For TiNbSi2Ge2 (F222), find the strain along [010] under uniaxial stress at which the density comes to 6.26 g/cm³ within 0.01 g/cm³. Each run is a calculation with PBEsol in Quantum ESPRESSO. The setting must be one of -2, -1, 0, +1 and +2 %, as no other runs are possible.

The first run, at 0 %, gives 6.36 g/cm³.

Known from physics: stretching a crystal usually lowers its density. With the current value too high, the search moves to +2 % and obtains 6.26 g/cm³. This is within the tolerance, so the search ends here.